Runs with PBE in VASP 6.6.1 are used to find the share of Ti replaced by Zr at which SrTiO3 (cubic perovskite) has a lattice parameter a of 4.17 Å, to within 0.01 Å. Calculations are available only at the following settings: 0, 25, 50, 75 and 100 %.

The first setting tried is 0 %, and the value there is 3.94 Å. With the first value too low at an end of the available range, all remaining settings lie on one side of it. Next comes 25 %, at which the result is 4.00 Å.

A linear estimate from the last two runs puts the target at about 96 %. The closest setting available is 100 %, and it gives 4.17 Å. This is within the tolerance, and the search ends after three runs.

Below, the runs set out above are listed in full, in the order in which they were made.

```
share replaced (%)  a (Å)
0                    3.94
25                   4.00
100                  4.17
```